### The biaxial strain in the (001) plane at which GeSnO4 (Cmmm) reaches the wanted minimum direct gap

The question was at which biaxial strain in the (001) plane the minimum direct gap of GeSnO4 (Cmmm) reaches 0.830 eV, to within 0.020 eV. I've tried to answer it with PBE calculations in ABINIT. We can run at -2, -1, 0, +1 and +2 %, but not at anything in between or beyond those.

To begin with I did a run at 0 % and got 0.631 eV. Too low, then, though from one point there's no telling which way to go. I therefore did a second run at -1 %, which came out at 0.724 eV.

A straight line through the last two runs reaches the target at about -2.1 %. The nearest available setting is -2 %, which gave 0.828 eV. That falls within the tolerance, so no further runs were needed.